Looking through crystals of space group P-4m2 to match a required elastic constant C44

The question was which of 9 crystals of space group P-4m2 would reach an elastic constant C44 of 47.2 GPa, to within 2.0 GPa. To answer it, the elastic constant C44 was calculated for one candidate after another with PET-OMat-S, using UPET 0.3.1. The table below lists the volume per atom of each candidate, taken from earlier calculations.

```
candidate    volume per atom (Å³)
MnHgS2                     24.341
Mn3Co3Ni2N2                10.376
Si3C                       14.894
Hf2SiGeS2                  17.085
In2Co3Ni3C2                11.428
In6Sb5N                    32.167
PtSnS4                     22.792
Al3CuAs2S2                 21.008
InB3P4                     14.596
```

Since earlier results for crystals of space group P-4m2 mostly paired a larger volume per atom with a lower elastic constant C44, this was used to decide which candidate to try.

The search began with MnHgS2. Its elastic constant C44 came out as 22.2 GPa. To bring the value up, a candidate with a smaller volume per atom was needed. The choice was Hf2SiGeS2, at 17.085 Å³, and its result was 77.7 GPa. A linear estimate from the last two results placed the target at a volume per atom of about 21.073 Å³. The nearest candidate left was Al3CuAs2S2 (21.008 Å³), which gave 48.5 GPa. The result was within the tolerance, so this crystal was the one looked for.